Out of 13 crystals that contain gallium, one with a Young's modulus of 142.5 GPa is sought, within 5.0 GPa. Each candidate is calculated in turn with PET-OMat-S in UPET.

The mean nearest-neighbour distance of each candidate is known from earlier calculations:

\begin{tabular}{lr}
\hline
candidate & mean nearest-neighbour distance (Å) \\
\hline
Rb2GaTlCl6 (P4/mmm) & 2.817 \\
Ga8P3N5 (P3m1) & 2.068 \\
Zn2GaInNi4 (Pmmm) & 2.530 \\
AlGaInSb3 (Pmm2) & 2.733 \\
GaIn3As4 (P-43m) & 2.583 \\
Al2GaIn3Sb6 (P3m1) & 2.749 \\
LiGaTeS (Aem2) & 2.445 \\
Ga2AsN (P-4m2) & 2.164 \\
GaIn2As2N (P3m1) & 2.322 \\
GaIn2Sb2As (Pmn2\_1) & 2.657 \\
TaGaCd2P4 (Pmm2) & 2.423 \\
Al4Ga2SbAs5 (P3m1) & 2.505 \\
YAlGaN3 (Cm) & 1.980 \\
\hline
\end{tabular}

The search relies on a trend seen in earlier results for crystals that contain gallium. Those with a larger mean nearest-neighbour distance mostly have a lower Young's modulus.

GaIn2Sb2As is calculated first. The result is 58.6 GPa. The result is below the target. A crystal with a smaller mean nearest-neighbour distance is next, Ga2AsN at 2.164 Å, and it gives 139.4 GPa. The result meets the target value 142.5 GPa. This crystal is the one sought, found after two runs.